## Search over strain along [0001] under uniaxial stress for a set band gap of BaTiO3 (R3m)

Aim: find the strain along [0001] under uniaxial stress at which BaTiO3 (R3m) has a band gap of 4.251 eV (tolerance 0.020 eV). Method: G0W0@LDA, run in ABINIT. All crystal structures had first been relaxed with PBE. Calculations are limited to the settings -2, -1, 0, +1 and +2 %.

The first calculation, at 0 %, comes out at 4.339 eV. That is above the target. With only one point the direction is unclear, so a second run at +1 %, giving 4.436 eV. From a linear estimate the target lies at about -0.9 %. The run at -1 %, as near as is available, gives 4.239 eV. Inside the tolerance, so search finished. Total: three runs.

The table below gives every run, in the order carried out.

```
strain (%)  band gap (eV)
0                   4.339
1                   4.436
-1                  4.239
```